The aim is to find the biaxial strain in the (0001) plane at which GaAlN2 (P3m1) has a density of 4.76 g/cm³, within 0.01 g/cm³. Method: PBE in CP2K. The available settings are -2, -1, 0 and +2 %, and no others can be run.

Starting at +2 % gives 4.48 g/cm³.

The value so far is too low. Since stretching a crystal usually lowers its density, the next setting is -1 %. It gives 4.69 g/cm³.

By a straight line through the last two points, the target lies at about -2.0 %. -2 % is the nearest setting and gives 4.76 g/cm³.

This is within the tolerance of the target, so the search ends.